Goal: find the biaxial strain in the (100) plane at which Sb2Te3 (Pnma) has a density of 6.34 g/cm³, give or take 0.01 g/cm³. Method: PET-OMat-S+D3(BJ) in UPET. Calculations were possible at 0, +1, +2 and +3 %, and at no other settings.

Starting at 0 % gives 6.54 g/cm³. The value so far is too high. Since stretching a crystal usually lowers its density, the next run goes to +1 %, which gives 6.48 g/cm³. A linear estimate gives about +3.3 %. The closest available setting is +3 %, with 6.35 g/cm³. Close enough to the target of 6.34 g/cm³. Done after three runs.